Goal: a formation energy of -1.921 eV/atom ± 0.100 eV/atom among 11 crystals that contain hafnium. Candidates are calculated one by one (LDA, VASP 6.6.1). Mean nearest-neighbour distance for each candidate, from earlier calculations:

```
candidate              mean nearest-neighbour distance (Å)
SrHf2PbO6 (P4/mmm)                                   2.199
Hf4CN3 (Cmmm)                                        2.240
HfNbGe2O8 (I-4m2)                                    1.823
LaHfPt2 (Amm2)                                       2.827
Hf4TiSi2GeO16 (P-4m2)                                1.758
Zr4Hf2C3N3 (C2/m)                                    2.252
HfMoPC (P3m1)                                        2.292
HfSiO4 (Cmmm)                                        1.836
HfTi2Pb3O9 (Cmmm)                                    2.076
Hf2NiPtSi4 (Pm)                                      2.408
HfTi2CN2 (P-3m1)                                     2.149
```

In earlier results for crystals that contain hafnium, mean nearest-neighbour distances and formation energies mostly rise together, a larger mean nearest-neighbour distance going with a higher formation energy. This guides the choice.

The first run, for SrHf2PbO6, gives -3.335 eV/atom.

The result is too low. LaHfPt2, with the larger mean nearest-neighbour distance of 2.827 Å, follows and gives -0.977 eV/atom.

Above the target, so a smaller mean nearest-neighbour distance is needed: Hf2NiPtSi4, at 2.408 Å, gives -0.599 eV/atom.

The rule of thumb fails for Hf2NiPtSi4: its result is further from the target. Mean nearest-neighbour distance does not settle it, so the search continues. To come down, the search turns to a smaller mean nearest-neighbour distance: Hf4CN3 (mean nearest-neighbour distance 2.240 Å) yields -1.962 eV/atom.

So this crystal is the one sought.